SrSnO3 (Imma): pressure required for a target change in volume per atom

Search over the pressure for SrSnO3 (Imma), target change in volume per atom −5.55 %, tolerance 0.20 %. Method PET-MAD-S 1.6, program UPET. Runs can be set up at 2.5, 5, 7.5 and 10 GPa. Intermediate settings are not possible.

At 7.5 GPa the first run gives −4.27 %. Too high. One run does not show which way to go, so a second run at 2.5 GPa: −1.54 %.

A straight line through the last two runs reaches the target at about 9.8 GPa. Nearest available setting 10 GPa: −5.49 %. That meets the target −5.55 % within tolerance. Search stopped after three runs.

Each of the runs above appears in the following table, earliest first.

\begin{tabular}{lr}
\hline
pressure (GPa) & change in volume (\%) \\
\hline
7.5 & -4.27 \\
2.5 & -1.54 \\
10 & -5.49 \\
\hline
\end{tabular}